**Candidates for a target Debye temperature among crystals of four elements**

Objective: identify which of 10 crystals of four elements has a Debye temperature of 221 K, within 20 K. The Debye temperature is calculated with PBEsol in Quantum ESPRESSO, one candidate at a time. The table below gives the mean atomic mass of every candidate, which is known beforehand.

| candidate | mean atomic mass (u) |
|---|---|
| GaTlAsP (R3m) | 95.00 |
| GaB2PN2 (I-4m2) | 25.06 |
| HfBN2Cl (I-4m2) | 50.55 |
| Al3BP2N2 (P-4m2) | 22.71 |
| MgHfB2O6 (R-3) | 32.04 |
| ZrHfN2O (I4mm) | 62.75 |
| Zn4TeSeS2 (Pmm2) | 66.53 |
| AlCd2CuSe4 (I-4) | 78.90 |
| Zn4TeSe2S (Pm) | 72.39 |
| Zr2HfCN2 (P-3m1) | 66.83 |

Within crystals of four elements, earlier results link a higher mean atomic mass to a lower Debye temperature in most cases. The selection relies on this. Candidate 1: HfBN2Cl. Result: 320 K. The last value is too high. Moving to a higher mean atomic mass, the next candidate is ZrHfN2O, with 62.75 u. It gives 338 K. The value for ZrHfN2O is further from the target than before, which the rule of thumb does not predict. Other factors besides the mean atomic mass apply, and the search proceeds. To bring the value down, a crystal with a higher mean atomic mass is taken: Zn4TeSe2S, at 72.39 u. Its result is 268 K. Joining the last two results by a straight line gives a mean atomic mass of roughly 78.86 u for the target. The closest candidate left is AlCd2CuSe4, with 78.90 u. It gives 228 K. The target of 221 K is met by this crystal, and the search stops here.